### Finding the biaxial strain in the (001) plane that gives SiGe (Cm) a desired mean nearest-neighbour distance

The aim here is to find the biaxial strain in the (001) plane at which SiGe (Cm) has a mean nearest-neighbour distance of 2.4646 Å to within 0.0008 Å. We address this with GFN1-xTB in tblite. Runs are available at 0, +1, +2 and +3 % and at no other settings.

The first run, at 0 %, gives 2.4480 Å.

The value so far is too low. Since stretching a crystal usually moves its atoms apart, the next run moved to +1 %, which gave 2.4556 Å.

A straight line through the last two runs reaches the target at about +2.2 %. The nearest available setting is +2 %, which gives 2.4622 Å.

The result moved toward the target without reaching it, so the next run goes further, to +3 %. It yields 2.4643 Å.

The result falls within the tolerance, so this setting is the one we keep.

For reference, every run discussed so far is collected below in the order it was made.

```
strain (%)  mean nearest-neighbour distance (Å)
0                                        2.4480
1                                        2.4556
2                                        2.4622
3                                        2.4643
```